We seek a crystal with a volume per atom of 27.98 Å³, within 0.30 Å³, among 9 crystals of space group Cm. Each candidate is calculated in turn with Stillinger-Weber, using LAMMPS.

The candidates and their known mean atomic masses are listed below.

```
candidate      mean atomic mass (u)
Cd3Hg3Te3Se2S                 126.0
Cd2Hg2SeS3                    100.1
ZnCd2HgSe4                    100.8
ZnCd2HgS4                      77.4
Zn5HgTe6                      107.8
Cd4HgSe5                      104.5
ZnCd4S5                        67.5
Zn6Cd2SeS7                     57.5
ZnCd2HgTe4                    125.1
```

In crystals of space group Cm, the volume per atom has mostly increased with the mean atomic mass in earlier results. The search relies on this tendency when choosing candidates.

Zn5HgTe6 is calculated first. The result is 29.20 Å³.

Since the result is too high, a candidate with a lower mean atomic mass is chosen. ZnCd2HgSe4 has a mean atomic mass of 100.8 u and gives 26.49 Å³.

A straight line through the last two results puts the target at a mean atomic mass of about 104.6 u. Of the remaining candidates, Cd4HgSe5 comes nearest, with 104.5 u. It gives 27.77 Å³.

It meets the target of 27.98 Å³ within the tolerance. The search ends after three runs.